Finding the biaxial strain in the (10-10) plane that gives TaCo6W (P-6m2) its target in-plane stress

The question for TaCo6W (P-6m2) is at which biaxial strain in the (10-10) plane its in-plane stress reaches −5.2 GPa, within 0.9 GPa. We answer it with MACE-MPA-0 calculations in MACE. The settings available for runs are -2, -1, +1 and +2 %, and only those.

We start at −2 % and get −9.6 GPa. So far the result is too low. We know that more stretching needs more tensile stress, so that points to −1 % as the next setting. It gives −4.6 GPa.

Done. At −1 % the result is −4.6 GPa, close enough to −5.2 GPa, and it took two runs. For the record, an interpolation between runs puts exactly −5.2 GPa at about −1.12 %.